# Finding the biaxial strain in the (010) plane at which Ni2Pt2Si3Ge (Pm) reaches a chosen mean nearest-neighbour distance

For Ni2Pt2Si3Ge (Pm), the question is what biaxial strain in the (010) plane gives a mean nearest-neighbour distance of 2.359 Å, within 0.001 Å. Runs at different settings were calculated in VASP with PBE. No settings other than -2, -1, 0, +1 and +2 % can be used in the calculations.

The value at −2 %, the first setting tried, is 2.345 Å.

Because stretching a crystal usually moves its atoms apart, and the value at this point is too low, it makes sense to move to 0 %. This run gave 2.354 Å.

The last two results suggest, using a straight line, that the target lies at about +1.1 %. The run at +1 %, the nearest available setting, gives 2.359 Å.

This meets the target of 2.359 Å within the tolerance, and the search ends.